**Finding the number of layers that gives MoS2 (P6_3/mmc) a chosen band gap**

The question here is which number of layers brings the band gap of MoS2 (P6_3/mmc) to 1.767 eV, with a tolerance of 0.040 eV. The runs were done with revPBE in GPAW. The crystal structures were relaxed beforehand with PBE+D3(BJ). Only the settings 1, 2, 3 and 5 layers are available for runs.

The first run, at 2 layers, gives 1.225 eV.

Too low so far, and with one point the direction is unknown. The run at 3 layers gives 1.041 eV.

Since the last step went the wrong way, we try 1 layer on the opposite side. It gives 1.762 eV.

That is within the tolerance, which ends the search after three runs.